**Searching crystals that contain yttrium for a chosen band gap**

Among 13 crystals that contain yttrium, one was sought with a band gap of 0.33 eV, within 0.08 eV. The RPBE calculations, run in Quantum ESPRESSO, took one candidate at a time. The calculations started from structures that had already been relaxed with PBEsol.

Before the search, the mean atomic mass was on hand for all candidates:

```
candidate            mean atomic mass (u)
Y2ScInN4 (R3m)                      49.20
Y3Hf3CoHg2 (Amm2)                  140.26
Y2ScInN4 (C2/m)                     49.20
Y2ScGaN4 (R3m)                      43.56
Rb2LuYMg8Sb8 (C2/m)                 80.17
Y2O3 (Pbcn)                         45.16
YGa3N4 (P-43m)                      44.26
YAl2InN4 (P2/m)                     39.21
YCo5 (P6/mmm)                       63.93
YScAlN3 (Imm2)                      33.81
LiYS2 (R-3m)                        39.99
YSc2InN4 (R-3m)                     43.71
NaYBi6 (P4/mmm)                    170.72
```

This rule held for crystals that contain yttrium in earlier results: those with a higher mean atomic mass mostly had a smaller band gap. It shaped the order of the search.

The search began with Y3Hf3CoHg2, which gave 0.00 eV. Too low, and the search moved to a lower mean atomic mass, choosing Rb2LuYMg8Sb8 (80.17 u), which gave 0.35 eV. This settled it: Rb2LuYMg8Sb8 reached 0.35 eV, meeting the target of 0.33 eV after two runs.